### Search among crystals of space group I4/mmm for a target longitudinal speed of sound

This report covers a search among 12 crystals of space group I4/mmm for a longitudinal speed of sound of 3.61 km/s within 0.20 km/s. Each candidate is calculated separately with PBEsol in VASP 6.6.1.

Starting point: mean nearest-neighbour distance per candidate, from earlier calculations.

| candidate | mean nearest-neighbour distance (Å) |
|---|---|
| Ba2ZrO4 | 2.2518 |
| YAg2B2C | 1.9461 |
| NbNi2Si2 | 2.3377 |
| YNi2P2 | 2.3861 |
| Zr2TiC3 | 2.2159 |
| SrCu2Si2 | 2.5641 |
| Sc2InN3 | 2.2172 |
| Sn4PbTe4Se | 3.0848 |
| TaNi3 | 2.5358 |
| Sc4AlN5 | 2.1357 |
| TlNi2S2 | 2.4259 |
| NbGe2 | 2.7520 |

For crystals of space group I4/mmm, earlier results link a larger mean nearest-neighbour distance to a mostly lower longitudinal speed of sound. The next candidate is chosen on that basis. Starting with YNi2P2, the calculated longitudinal speed of sound is 6.63 km/s. Too high. Moving to a larger mean nearest-neighbour distance, NbGe2 (2.7520 Å) is calculated and yields 6.25 km/s. The value exceeds the target. Next is Sn4PbTe4Se, which has a larger mean nearest-neighbour distance (3.0848 Å). Result: 3.51 km/s. The value agrees with 3.61 km/s within tolerance, which identifies this crystal as the one being searched for.